Among 9 single layers, a crystal with an electron affinity of 6.418 eV, within 0.090 eV, is sought. Candidates are calculated one after another with LDA, using GPAW 26.7.0. The underlying structures are those obtained from an earlier relaxation with PBEsol.

Values of the band gap from earlier calculations are available for all candidates and are collected below.

| candidate | band gap (eV) |
|---|---|
| HfSn2Se6 | 0.21 |
| MnBi2Te4 | 0.37 |
| MoSe2 | 1.57 |
| PtSnS4 | 1.13 |
| InTe | 1.23 |
| ZrHfSe4 | 0.31 |
| Zr2Sn2SeS7 | 0.19 |
| AlN | 3.60 |
| SrBiO2F | 1.39 |

In earlier results for single layers, the band gaps and electron affinities mostly move in opposite directions: a larger band gap goes with a smaller electron affinity. The search draws on this.

The first candidate is InTe, with a calculated electron affinity of 3.749 eV. The result lies below the target. Moving to a smaller band gap, the next candidate is Zr2Sn2SeS7 (0.19 eV), which gives 6.459 eV. This lies within the tolerance, and the crystal is accordingly the one being looked for.